Goal for MnO (rock salt): find the pressure that gives a volume per atom of 10.18 Å³, to within 0.02 Å³. Runs are done in the unnamed plane-wave code at the PBEsol level. Runs can be done only at -1, 0, 1.5 and 3 GPa.

The first setting tried is -1 GPa, which gives 10.28 Å³. So far the value is too high. Known from physics: pressure lowers the volume per atom. Next run uses 1.5 GPa and gives 10.05 Å³. Straight-line estimate: 0.1 GPa. The run at 0 GPa, nearest to it, yields 10.18 Å³. This meets the target of 10.18 Å³. Search ends.